# A step-by-step search among crystals of space group P3m1 for a target elastic constant C12

The target is an elastic constant C12 of 18 GPa, with a tolerance of 2 GPa. There are 9 crystals of space group P3m1 to choose from. We calculate them one at a time, with PET-MAD-S 1.6 in UPET. For each candidate, the mean nearest-neighbour distance has been calculated before. These values are collected below.

| candidate | mean nearest-neighbour distance (Å) |
|---|---|
| Mg4TeSe2S | 2.559 |
| Ge2Sn9C | 2.630 |
| LuCdCuAs2 | 2.599 |
| In3SbAsP | 2.628 |
| GaIn2As3 | 2.546 |
| Ru3SiGe4 | 2.416 |
| K2Sn2SbP | 2.985 |
| Si11Ge | 2.361 |
| Ga3SbAsN | 2.253 |

For crystals of space group P3m1, a larger mean nearest-neighbour distance mostly goes with a lower elastic constant C12. Earlier results show this. It helps us pick the next candidate.

We start with Si11Ge. The calculation gives 54 GPa. The target is lower than this. We move to a crystal with a larger mean nearest-neighbour distance. That is Ge2Sn9C, at 2.630 Å. The result is 36 GPa. By a straight line through the last two points, the target lies near 2.899 Å in mean nearest-neighbour distance. K2Sn2SbP (2.985 Å) is nearest and gives 17 GPa. Here we have found the crystal we were looking for. No more candidates need checking.